# Worked problem: a target band gap among crystals of three elements

From 10 crystals of three elements, find one with a band gap of 4.063 eV, to within 0.100 eV. Candidates are calculated singly with PBE0@PBE in GPAW. The crystal structures were relaxed beforehand with another method, PBEsol.

Already available for every candidate is its mean atomic mass:

```
candidate        mean atomic mass (u)
LaNbO4 (P-4m2)                  49.30
KYSe2 (R-3m)                    71.49
K3Sb2Cl9 (P321)                 48.56
BaSnO3 (Imma)                   60.81
Ga2AsP (F-43m)                  61.34
NaAgBr2 (R-3m)                  72.67
Ca3SbN (Pm-3m)                  51.20
Y2CdSe4 (P3m1)                  86.59
Si3GeO8 (C2)                    23.74
LiNbO3 (P4mm)                   29.57
```

Since earlier results for crystals of three elements mostly pair a higher mean atomic mass with a smaller band gap, this trend directs the search.

Starting with Ga2AsP, the result is 2.549 eV. To bring the value up, LaNbO4 is taken next, since its mean atomic mass is lower (49.30 u). The result is 4.121 eV. Match found. The search is complete after two runs.